Out of 8 crystals of space group I4/mmm, the aim was to find one with a density of states near the Fermi level of 0.07 states/eV per atom, allowing 0.01 states/eV per atom. Candidates were calculated one after another with HSE06 in VASP. Before these calculations, the crystal structures had been relaxed with PBEsol. The table below listed the candidates with their mean atomic mass, which was known before the search began.

```json
[
  {"candidate": "Au2Sn", "mean atomic mass (u)": 171},
  {"candidate": "Tl4Bi3Sb", "mean atomic mass (u)": 196},
  {"candidate": "Lu2CuO4", "mean atomic mass (u)": 68},
  {"candidate": "AlAu2", "mean atomic mass (u)": 140},
  {"candidate": "Sc2CuO4", "mean atomic mass (u)": 31},
  {"candidate": "InAu2", "mean atomic mass (u)": 170},
  {"candidate": "HgO", "mean atomic mass (u)": 108},
  {"candidate": "Ba2MnCu2Se2O2", "mean atomic mass (u)": 72}
]
```

Among crystals of space group I4/mmm, earlier results showed that the density of states near the Fermi level was mostly higher where the mean atomic mass was higher. The search followed this trend. We began with AlAu2 and obtained 0.20 states/eV per atom. The last value exceeded the target, so Lu2CuO4, with its lower mean atomic mass of 68 u, was calculated next, giving 0.07 states/eV per atom. This crystal fell within the tolerance, so the search was complete after two runs.